Finding a crystal with a set formation energy among crystals of space group C2 that contain phosphorus

Runs with PET-MAD-S 1.6 in UPET are used to find a crystal with a formation energy of -0.462 eV/atom, within 0.040 eV/atom. There are 9 crystals of space group C2 that contain phosphorus to choose from, and they are calculated one at a time.

For each candidate, the volume per atom is already known from previous calculations. The table collects these values.

\begin{tabular}{lr}
\hline
candidate & volume per atom (Å³) \\
\hline
Cd2Sn2Sb3P & 32.3 \\
Sc2In2P3F3 & 20.4 \\
Cd2Si2Sb3P & 27.7 \\
Cd2Pb2Sb3P & 33.8 \\
Nb4AsP3 & 16.4 \\
Al3Ga2InSb4P2 & 26.9 \\
Cd2Ge2Sb3P & 29.0 \\
Ga5As2P3 & 21.2 \\
Nb4P4SeS3 & 16.6 \\
\hline
\end{tabular}

Among crystals of space group C2 that contain phosphorus, a larger volume per atom mostly goes with a higher formation energy. The search uses this to pick candidates.

The first run is for Cd2Pb2Sb3P. It gives 0.016 eV/atom. This result is too high. A crystal with a smaller volume per atom is therefore next. This is Cd2Ge2Sb3P, with a volume per atom of 29.0 Å³. It gives -0.034 eV/atom. The result is too high. So the search turns to a smaller volume per atom. The choice is Cd2Si2Sb3P, at 27.7 Å³. Its result is -0.042 eV/atom. Too high a value calls for a smaller volume per atom. The next candidate is Ga5As2P3, at 21.2 Å³. The result is -0.484 eV/atom. The tolerance is met. The search ends after four runs.